We used Quantum ESPRESSO with PBE to work out which share of Si replaced by Ge gave SiO2 (P4_12_12) a band gap of 5.56 eV, allowing 0.10 eV either way. Only the settings 0, 25, 50, 75 and 100 % are admissible for the calculations.

Our first try was at 75 %, which came out at 3.64 eV. Since the result was too low and one run said nothing about the direction, the next run went at 25 %. It came out at 4.67 eV. The direction was right, but we had not gone far enough. We continued to 0 %, which came out at 5.53 eV. This was close enough to 5.56 eV, so no further runs were needed.

For reference, this is every run we made, listed in the order we made them.

| share replaced (%) | band gap (eV) |
|---|---|
| 75 | 3.64 |
| 25 | 4.67 |
| 0 | 5.53 |